Among 10 crystals that contain titanium, I looked for one with a Young's modulus of 201.56 GPa to within 10.00 GPa. The calculations were done with PET-MAD-S 1.6 in UPET 0.3.1, one candidate at a time. We already have the volume per atom of each candidate from earlier calculations. I have listed them here:

```
candidate          volume per atom (Å³)
Ti3TaAl2N2 (P3m1)                13.318
TiTaAl2 (P4/mmm)                 16.319
Ti2MoCN2 (P3m1)                   9.915
TiZnSeC (Pmm2)                   17.286
HfTiC2 (P4/nmm)                  11.439
TiMoN2 (P-3m1)                    9.897
TiVSi4 (F222)                    13.110
Ti2Ta2Si3Ge (Pm)                 15.723
Ti3Ru2W (P4/mmm)                 15.006
HfTi3C4 (P4/mmm)                 10.846
```

Earlier results for crystals that contain titanium show that those with a larger volume per atom mostly have a lower Young's modulus, so I used that to guide the choice.

Starting with Ti3TaAl2N2, the result was 275.39 GPa. Too high, so the search moved to a larger volume per atom. The next candidate, Ti2Ta2Si3Ge with 15.723 Å³, gave 192.11 GPa. That matches the target of 201.56 GPa within the tolerance, so this is the crystal I was looking for. It took two runs to find it.